# Looking through crystals of space group P6/mmm that contain copper for a target longitudinal speed of sound

Among 9 crystals of space group P6/mmm that contain copper, one with a longitudinal speed of sound of 4.97 km/s, within 0.04 km/s, is wanted. The calculations are done with PBEsol in the unnamed code, candidate by candidate. We already have the mean atomic mass for all candidates, as listed below.

```
candidate  mean atomic mass (u)
MgCu2                      50.5
Ta4Cu3                    130.6
TiCu2                      58.3
Cu2Mo                      74.3
TaCu2                     102.7
LaCu2                      88.7
Ni3CuSn2                   79.5
Nb4Cu3                     80.3
Cu3W4                     132.3
```

The choice of candidate is guided by earlier results for crystals of space group P6/mmm that contain copper, in which a higher mean atomic mass mostly came with a lower longitudinal speed of sound.

For Cu3W4, the first candidate, the calculated longitudinal speed of sound is 4.72 km/s.

Too low. The next choice is Ta4Cu3, with a lower mean atomic mass of 130.6 u, and it yields 4.75 km/s.

Since the result is below the target, we look for a lower mean atomic mass. TaCu2, at 102.7 u, gives 4.96 km/s.

The search ends here, as this crystal matches what we were looking for.